# Matching a target maximum gap near the Fermi level among point defects in crystals that contain aluminium

The question was which of 16 point defects in crystals that contain aluminium had a maximum gap near the Fermi level of 0.579 eV, within 0.100 eV. The maximum gap near the Fermi level was calculated for one candidate at a time with PBEsol in GPAW. Below, each candidate is listed with its distance to the site's neighbours, taken from earlier calculations.

\begin{tabular}{lrrr}
\hline
candidate & crystal structure & defect & mean distance to neighbours (Å) \\
\hline
Al3Sb2P & Imm2 & Sn-doped, cell of 30 atoms & 2.6345 \\
AlCuTe2 & I-42d & Si-doped, cell of 32 atoms & 2.6797 \\
Al2GaAs3 & Imm2 & 10\% Si & 2.4039 \\
Al2CS & R3m & As-doped, cell of 28 atoms & 2.3910 \\
AlGaAg2Se4 & I-4 & Ge-doped, cell of 32 atoms & 2.5291 \\
Al2InP3 & P3m1 & Cd-doped, cell of 24 atoms & 2.4961 \\
Al2SbAs & R3m & 25\% Si & 2.4470 \\
Ga3AlAs4 & Pmm2 & 16.7\% Si & 2.4102 \\
Al5InAs6 & Cm & Si-doped, cell of 24 atoms & 2.4261 \\
Al2GaInSe6 & P1 & 16.7\% Ti & 2.4493 \\
Al3SbAsP & P3m1 & Sn-doped, cell of 24 atoms & 2.5934 \\
AlBN2 & P-4m2 & 12.5\% O, −1\% biaxial strain in the (001) plane & 1.9115 \\
AlGa2As3 & I-4m2 & Si-doped, −1.2\% biaxial strain in the (001) plane, cell of 30 atoms & 2.3922 \\
K2AlF5 & P4/mmm & Hg-doped, cell of 32 atoms & 2.1546 \\
LaYAl2O6 & R32 & Cd-doped, cell of 40 atoms & 2.1443 \\
AlInS3 & R3c & Pb-doped, cell of 30 atoms & 2.7650 \\
\hline
\end{tabular}

Among point defects in crystals that contain aluminium, a larger distance to the site's neighbours had mostly gone with a smaller maximum gap near the Fermi level in earlier results. The choice was guided by this. The search began with AlBN2 with 12.5% O, which gave 1.726 eV. Too high. The search moved to a larger distance to the site's neighbours and chose Cd-doped LaYAl2O6, at 2.1443 Å, which gave 4.416 eV. The result for Cd-doped LaYAl2O6 moved away from the target, against the rule of thumb, so the distance to the site's neighbours was not all that counted. Since the value exceeded the target, the next candidate was Pb-doped AlInS3, with a larger distance to the site's neighbours of 2.7650 Å. Its result was 0.669 eV. This crystal matched the target of 0.579 eV, and the search was ended after three runs.